### Formation energy across crystals that contain zirconium: finding a crystal with a set value

Using UPET and PET-OMAD-S, the formation energy of 10 crystals that contain zirconium is calculated candidate by candidate until one reaches -0.5992 eV/atom within 0.0400 eV/atom.

The volume per atom of each candidate is known from earlier calculations and is listed in the table below.

| candidate | structure | volume per atom (Å³) |
|---|---|---|
| ZrHfPb4 | P-1 | 24.7 |
| ZrAlWC | P-6m2 | 14.7 |
| ZrNbC2 | P4/mmm | 11.8 |
| Zr3TaSi2Ge2 | Fmmm | 17.5 |
| Zr2HfAlN | Cmcm | 16.9 |
| Zr2SnC | P6_3/mmc | 17.6 |
| ZrSi3Ge4 | Pmm2 | 23.0 |
| Zr3Hf3Al6C10 | P-3m1 | 11.9 |
| Zr5Hf | P6/mmm | 22.1 |
| ZrSnSe4 | I-4 | 30.3 |

For crystals that contain zirconium, a larger volume per atom mostly goes with a higher formation energy, as earlier results show. We use this to choose. A first calculation on ZrSi3Ge4 returns 0.1864 eV/atom. Too high, then. Next is ZrNbC2, whose volume per atom of 11.8 Å³ is smaller, and it yields -0.8085 eV/atom. Next, a linear estimate gives a volume per atom of about 14.2 Å³, and ZrAlWC, with 14.7 Å³, is the closest candidate left. It gives -0.4072 eV/atom. A straight line through the last two results puts the target at a volume per atom of about 13.3 Å³. Of the remaining candidates, Zr3Hf3Al6C10 (11.9 Å³) comes nearest and gives -0.6125 eV/atom. Here we have found the crystal in question, and no further run is needed.